Picking one of the crystals that contain palladium by its formation energy

Here is the question. Which of these 13 crystals that contain palladium has a formation energy of -0.393 eV/atom, within 0.030 eV/atom? We calculate the formation energy one candidate at a time, with MACE-MPA-0 in MACE.

We start from what earlier calculations give us. That is the volume per atom of every candidate, listed below.

| candidate | volume per atom (Å³) |
|---|---|
| NiPdSiGe (Pmn2_1) | 14.202 |
| PdPb2O3 (Immm) | 16.149 |
| NiPdSi4 (R-3m) | 14.907 |
| CuAgPdSn (F-43m) | 16.812 |
| Fe2CoPd (Pmmm) | 12.850 |
| HgPd3C (Pm-3m) | 14.540 |
| CoNi3Pd2 (C2) | 12.625 |
| EuAgPdAs2 (P4/nmm) | 21.100 |
| PdPtS2 (I4_122) | 19.203 |
| Ni3PdGe4 (P2_1/m) | 14.423 |
| AgAuPdSn (Pmn2_1) | 18.351 |
| NiPd2Sn4 (Cm) | 20.311 |
| PdSnSe (P2_13) | 21.869 |

Earlier results for crystals that contain palladium show a trend. Those with a larger volume per atom mostly have a lower formation energy. We use this to guide the choice. We start with HgPd3C. The result is 0.204 eV/atom. Above target. We go to NiPd2Sn4, with its larger volume per atom of 20.311 Å³, and get -0.384 eV/atom. That is close enough to the target. This crystal is the one, and it took two runs to find.